**Matching a wanted mean nearest-neighbour distance among crystals that contain indium**

The task: find among 12 crystals that contain indium one whose mean nearest-neighbour distance is 2.09 Å, within 0.03 Å. I worked through the candidates one at a time with PET-OMat-S in UPET.

The mean atomic mass is already known for all candidates, as listed here:

| candidate | structure | mean atomic mass (u) |
|---|---|---|
| AlIn3SbAsP2 | Pmm2 | 78.8 |
| Al2GaInTe3Se | Immm | 87.5 |
| NbIn2Ni9 | P4/mmm | 70.9 |
| AlIn3AsN3 | Pm | 61.0 |
| AlIn4SbAs5P | Cm | 84.5 |
| AlGa2In3P6 | P31m | 58.1 |
| In4Sb3As | P3m1 | 112.4 |
| GaIn3Sb2As2 | R3m | 100.9 |
| Sc3AlIn2N6 | P31m | 39.6 |
| LaInN2 | P4/mmm | 70.4 |
| In2NiAgAu | P3m1 | 118.6 |
| GaInCdO4 | Imma | 51.6 |

Among crystals that contain indium, earlier results suggest that a higher mean atomic mass mostly goes with a larger mean nearest-neighbour distance. That gave me a way to choose.

The first candidate is AlGa2In3P6, and its mean nearest-neighbour distance comes out as 2.43 Å. That is too high, so next comes a crystal with a lower mean atomic mass: Sc3AlIn2N6, with 39.6 u. It gives 2.04 Å. Falling short of the target, I turned to a crystal with a higher mean atomic mass, GaInCdO4 at 51.6 u. It gives 2.09 Å. This is the crystal I was looking for, and the search ends after three runs.